The aim is to find the share of Sb replaced by As at which the bulk modulus of Al2GaInSb4 (Pm) reaches 47.6 GPa, within 0.5 GPa. This is determined by calculations with PET-OMat-S in UPET 0.3.1. The setting can take only the values 0, 25, 50 and 75 %, and no others are available for calculation.

The search begins at 50 %, where the result is 50.3 GPa. The value lies above the target. To establish the direction, a second run is made at 75 %, with the result 53.6 GPa. A straight line through the last two runs reaches the target at about 30 %. The nearest available setting, 25 %, gives 47.6 GPa. This result lies within the tolerance, and the search ended.